# Finding the biaxial strain in the (10-10) plane that sets the in-plane stress of CoPd (R-3m)

Which biaxial strain in the (10-10) plane brings the in-plane stress of CoPd (R-3m) to −5.1 GPa? We accept results within 0.5 GPa. Each run is done with MACE at the MACE-MPA-0 level. Runs are only possible at -1.5, -0.75, +0.75 and +1.5 %.

At −0.75 %, the first calculation gives −2.5 GPa. The last result is too high. The relevant physics is that more stretching needs more tensile stress. −1.5 % lies on the side this suggests. Its result is −5.1 GPa. This value is close enough to the target of −5.1 GPa. The search took two runs.